Calculations with r2SCAN+rVV10 in the unnamed plane-wave code are used to find the biaxial strain in the (0001) plane that brings the mean nearest-neighbour distance of AlB2As3 (P3m1) to 2.1943 Å, within 0.0020 Å. Calculations are available only at the following settings: -0.8, 0, +0.8 and +1.6 %.

The first run, at -0.8 %, gives 2.1744 Å. The result is too low, and because stretching a crystal usually moves its atoms apart, the next setting is 0 %. It yields 2.1845 Å. A straight line through the two latest runs gives about +0.78 %. Rounded to the nearest setting, +0.8 %, the run yields 2.1953 Å. This is within the tolerance, which ends the search after three runs.